### The ionisation energy of MoTe2 (single layer) as a function of biaxial strain in its plane

The aim is the biaxial strain in its plane that brings the ionisation energy of MoTe2 (single layer) to 5.034 eV within 0.006 eV. The calculations use PBE in VASP 6.6.1. Calculations are available only at 0, +1.5, +3 and +6 %.

The calculation at 0 %, the starting point, gives 4.877 eV. Starting from an extreme setting, the first run fell short of the target. With one side of the range excluded, +3 % was chosen next and gave 5.021 eV. Since the last step approached the target without reaching it, we go further, to +6 %, and obtain 5.037 eV. The result meets the target of 5.034 eV within the tolerance, ending the search after three runs.